# Search over share of Al replaced by Ge for a chosen lattice parameter a of AlN (zinc blende)

At which share of Al replaced by Ge does the lattice parameter a of AlN (zinc blende) come to 4.3774 Å, within 0.0006 Å? This was answered with PBEsol calculations in VASP 6.6.1. Runs were possible only at 0, 3.7, 6.25 and 12.5 %.

At 6.25 %, the first run gave 4.3808 Å.

The value was above the target. With a single run the direction was unknown, so a second run followed at 0 %, giving 4.3775 Å. The result fell inside the tolerance, so no further runs were made. The search took two runs.